Calculations with PBEsol (VASP) are used to find the thickness of a film with (10-10) faces that brings the ionisation energy of LiGaPb2O6 (P-31m) to 6.379 eV, within 0.002 eV. Calculations are available only at the following settings: 4.7, 9.3, 14 and 18.7 Å.

The search starts at 18.7 Å, giving 6.385 eV. An extreme setting was tried first. Its result was too high, which leaves only the settings on one side of it. Of these, 9.3 Å is run next and gives 6.356 eV. The results at 9.3 Å and 18.7 Å bracket the target. A run at 14 Å, between them, yields 6.380 eV. The setting 14 Å yields 6.380 eV, which satisfies the target of 6.379 eV. Three runs were needed.